**Finding the pressure that gives GeO2 (rutile) a chosen lattice parameter a**

Suppose we need the lattice parameter a of GeO2 (rutile) to be 4.408 Å, within 0.002 Å. We find the pressure that achieves this by calculating with rigid-ion Morse in LAMMPS at one setting after another. Runs were not possible at arbitrary settings. We could use 0, 1.5, 3 and 6 GPa and no others.

At 0 GPa, the starting point, the calculation yields 4.426 Å. The result so far is too high. Since pressure usually shortens the lattice parameters, the next setting should lie on the side that corrects this, so we ran 3 GPa, which gave 4.409 Å. This meets the target within the tolerance, and the search stops here. All together, two runs were made.